Among 15 crystals of space group P4mm, a crystal with a mean nearest-neighbour distance of 2.568 Å, within 0.020 Å, was sought. Candidates were calculated one after another using PBEsol in VASP. The candidates and their known mean atomic mass were as follows.

```
candidate    mean atomic mass (u)
Sc2AlInN4                    36.0
TiAlCoRh                     59.2
Nb3Mo3CN5                    54.1
Ta3WMo4N4                    97.2
Co2Pd2PtSi5                  66.6
Cu2Hg3Pt3                   164.3
Ti2Ta2Co5Ni                  81.1
Ni2Pt2SiGe                  101.4
CoNi3Pt4                    126.9
NaLiFe2As2                   48.6
Mg2ZnCuS4                    38.2
WSeO6                        44.9
Co3Cu3Pt2                    94.7
Al2CuPt                      78.1
TiWSi2Ge2                    72.2
```

In earlier results for crystals of space group P4mm, a larger mean nearest-neighbour distance was mostly found where the mean atomic mass was higher. This trend guided the search.

The first candidate was Mg2ZnCuS4, with a mean nearest-neighbour distance of 2.457 Å. To bring the value up toward the target, Nb3Mo3CN5 was taken next for its higher mean atomic mass of 54.1 u. The result was 2.151 Å. Nb3Mo3CN5 went against the expected trend, moving the result away from the target. Since mean atomic mass did not account for this alone, the search continued. Being too low, the value called for a crystal with a higher mean atomic mass. Ni2Pt2SiGe, at 101.4 u, was chosen and gave 2.341 Å. The last two results, joined by a straight line, suggested a mean atomic mass of about 157.9 u. The next run was therefore for Cu2Hg3Pt3, at 164.3 u, and gave 2.720 Å. A straight line through the last two results gave about 139.1 u for the mean atomic mass at the target. The candidate left closest to this was CoNi3Pt4, at 126.9 u, and it gave 2.557 Å. With a result within the tolerance around the target of 2.568 Å, this crystal was taken as the match after five runs.